Our question: among 12 films with (110) faces, which one has an electron affinity of 4.85 eV, to within 0.08 eV? Each candidate is calculated separately with r2SCAN in VASP. The structures used here were relaxed beforehand with PBEsol, another method.

The following table collects the band gap of each candidate from earlier calculations.

```json
[
  {"candidate": "CdS(110)", "crystal structure": "rock salt", "film": "13.3 Å", "band gap (eV)": 0.2},
  {"candidate": "MgGeAs2(110)", "crystal structure": "I-42d", "film": "8.4 Å", "band gap (eV)": 1.0},
  {"candidate": "SiO2(110)", "crystal structure": "C222_1", "film": "4.4 Å", "band gap (eV)": 6.4},
  {"candidate": "CsKS(110)", "crystal structure": "half-Heusler", "film": "10.9 Å", "band gap (eV)": 2.2},
  {"candidate": "SiC(110)", "crystal structure": "zinc blende", "film": "10.8 Å, H-capped", "band gap (eV)": 2.2},
  {"candidate": "Si2N2O(110)", "crystal structure": "Cmc2_1", "film": "9.4 Å", "band gap (eV)": 4.2},
  {"candidate": "YScN2(110)", "crystal structure": "P4/mmm", "film": "9.4 Å", "band gap (eV)": 0.4},
  {"candidate": "CdTe(110)", "crystal structure": "zinc blende", "film": "4.6 Å", "band gap (eV)": 2.4},
  {"candidate": "MgCdTe2(110)", "crystal structure": "I-42d", "film": "9.1 Å", "band gap (eV)": 2.5},
  {"candidate": "PbTe(110)", "crystal structure": "rock salt", "film": "11.5 Å", "band gap (eV)": 0.5},
  {"candidate": "GaBi(110)", "crystal structure": "zinc blende", "film": "9.0 Å", "band gap (eV)": 0.2},
  {"candidate": "SnC(110)", "crystal structure": "zinc blende", "film": "7.1 Å, H-capped", "band gap (eV)": 2.5}
]
```

When we look at earlier results for films with (110) faces, a larger band gap tends to go with a smaller electron affinity. That gives us a sensible way to choose. Starting with SiC(110), we get an electron affinity of 3.12 eV. Since the value falls short, we look for a smaller band gap. CdS(110) has 0.2 eV, and its result is 4.89 eV. This is within the tolerance of the target, so this crystal is the one we were looking for.